I sought, among 13 crystals that contain cobalt, a crystal with a density of 10.63 g/cm³ within 0.30 g/cm³. The density was computed with SevenNet-0 in SevenNet 0.13.0, one candidate at a time. I list here the mean atomic mass of the candidates, a quantity already available for all of them.

| candidate | mean atomic mass (u) |
|---|---|
| Fe3Co (Cmmm) | 56.6 |
| Co3W (Cu3Au type) | 90.2 |
| CoNiPtSi6 (P3m1) | 53.5 |
| HfCo2Si2 (I4/mmm) | 70.5 |
| CoWB (Pnma) | 84.5 |
| Al2FeCo (Pmc2_1) | 42.2 |
| Fe3Co3Pb2C2 (Pmmm) | 78.3 |
| ZrCoO3 (R3c) | 39.6 |
| MnZnCo2F8 (Pm) | 32.5 |
| ZrCoAs (half-Heusler) | 75.0 |
| CoCuAu2 (C2/m) | 129.1 |
| FeCo (R-3m) | 57.4 |
| CoNiPd2Si2Ge2 (Pm) | 66.5 |

Earlier results for crystals that contain cobalt show that those with a higher mean atomic mass mostly have a higher density. I use this to guide the choice of the next candidate.

The first candidate is CoNiPtSi6, with a density of 6.32 g/cm³. The result is below the target. Moving to a higher mean atomic mass, I took CoWB, at 84.5 u, which gives 13.58 g/cm³. A straight line through the last two results puts the target at a mean atomic mass of about 71.9 u. Of the remaining candidates, HfCo2Si2 comes nearest, at 70.5 u, and it gives 8.75 g/cm³. A linear estimate from the last two results places the target near a mean atomic mass of 75.9 u. The closest remaining candidate is ZrCoAs (75.0 u), which gives 7.39 g/cm³. The result for ZrCoAs moved away from the target, contrary to the rule of thumb, so the mean atomic mass is evidently not all that matters. I continue the search nonetheless. As the value is too low, I went on to Fe3Co3Pb2C2, whose mean atomic mass of 78.3 u is higher. The calculation gives 10.78 g/cm³. This crystal is the one sought, and five runs were enough to find it.